Screening crystals that contain germanium for a wanted mean nearest-neighbour distance

We are looking among 16 crystals that contain germanium for one with a mean nearest-neighbour distance of 2.00 Å, to within 0.02 Å. Each candidate is calculated separately with PET-OMAD-S+D3(BJ) in UPET.

For every candidate we already know the mean atomic mass. It is listed below.

| candidate | mean atomic mass (u) |
|---|---|
| Ge3N4 (Fd-3m) | 39.1 |
| Hf5GeN8 (Pm) | 76.9 |
| Si3Ge3N8 (R-3m) | 29.6 |
| Ge3SnO8 (C2/m) | 38.7 |
| TiPtGe (half-Heusler) | 105.2 |
| Si2GeO6 (C222) | 25.0 |
| GeO2 (P3_121) | 34.9 |
| HfGePbO6 (P2) | 61.6 |
| GeO2 (Fddd) | 34.9 |
| Hf2GeSnO8 (Immm) | 56.4 |
| SiGe3O8 (C2/m) | 31.2 |
| Si3Ge3SnC (Cm) | 54.1 |
| Ge2SiN4 (Cc) | 32.8 |
| GeSnO4 (Cmmm) | 42.6 |
| ZnGeP2 (I-42d) | 50.0 |
| SiGePbN4 (Pm) | 52.0 |

Earlier results tell us that for crystals that contain germanium, the mean nearest-neighbour distance is mostly larger when the mean atomic mass is higher. That guides the choice here.

The first candidate is TiPtGe. Its mean nearest-neighbour distance comes out as 2.54 Å. The result is above the target. We move to a lower mean atomic mass and pick Hf2GeSnO8 (56.4 u), which gives 1.96 Å. A straight line through the last two results puts the target at a mean atomic mass of about 59.8 u. Of the candidates left, HfGePbO6 comes nearest (61.6 u), and it gives 1.83 Å. The result for HfGePbO6 moved away from the target, against the rule of thumb, so the mean atomic mass is not all that counts. We carry on with the search. To bring the value up we choose a higher mean atomic mass: Hf5GeN8 has 76.9 u and gives 1.99 Å. That meets the target of 2.00 Å within the tolerance, and the search stops here.